Calculations with TASK in GPAW 26.7.0 are used to find which of 12 crystals that contain tin has a band gap of 3.58 eV to within 0.10 eV, treating one candidate at a time. Prior to these calculations, the structures had been relaxed with r2SCAN. The mean atomic mass is already known for each candidate and is listed in the following table.

| candidate | mean atomic mass (u) |
|---|---|
| SnPb5Se3S3 (Cm) | 124.0 |
| NiSnO3 (R-3) | 45.1 |
| Hf2TiSnO8 (I-42m) | 54.3 |
| SrCaSn2O6 (Imm2) | 46.1 |
| GeSnO4 (Pnc2) | 42.6 |
| SiGe2SnO8 (P-1) | 35.0 |
| SnS (rock salt) | 75.4 |
| Si7Sn (I-42m) | 39.4 |
| TiPdSn (half-Heusler) | 91.0 |
| Ge5SnTeSe5 (P3m1) | 83.7 |
| Si3Ge4Sn (Amm2) | 61.7 |
| ZnCdSnPbAs4 (I-4) | 100.4 |

The choice of the next candidate is guided by earlier results for crystals that contain tin, in which a higher mean atomic mass is mostly accompanied by a smaller band gap.

Beginning with TiPdSn, the calculation yields a band gap of 0.63 eV. The result lies below the target. Moving to a lower mean atomic mass, the next candidate is SiGe2SnO8 (35.0 u), which gives 3.48 eV. The crystal thus meets the target of 3.58 eV, and the search concludes.